# A screen of crystals of space group Cm for a chosen minimum direct gap

This search asks which of 10 crystals of space group Cm reaches a minimum direct gap of 0.623 eV, within 0.060 eV. The minimum direct gap is computed for a single candidate at each step, with LDA in CP2K. For each candidate, the volume per atom is known from earlier calculations and appears below.

```
candidate    volume per atom (Å³)
Mg5CdO6                      12.4
ScAlGaInN4                   10.2
GaAl3N4                      10.4
Y2ScInN4                     12.8
AlGa2InAsP3                  21.6
Zn5Se2S3                     19.9
Cd4Te3S                      31.1
GaInN2                       13.1
Al2GaIn2N5                   12.2
Sn4Se5S3                     23.5
```

Earlier results for crystals of space group Cm show that those with a larger volume per atom mostly have a smaller minimum direct gap. We use this to guide the choice.

We start with Mg5CdO6, whose minimum direct gap comes out as 1.772 eV. With the result above the target, the next choice is Zn5Se2S3, which has a larger volume per atom of 19.9 Å³. Its result is 1.457 eV. Too high. We move to AlGa2InAsP3, whose volume per atom is larger at 21.6 Å³, and get 1.290 eV. Since the result is above the target, we pick a crystal with a larger volume per atom, namely Sn4Se5S3 (23.5 Å³). It gives 0.555 eV. After four runs, the search ends without a match. Judging by the results so far and the rule that guided the search, the crystal we want should have a volume per atom between 21.6 Å³ and 23.5 Å³, but none of the untried candidates falls in that range. The closest result came from Sn4Se5S3, at 0.555 eV.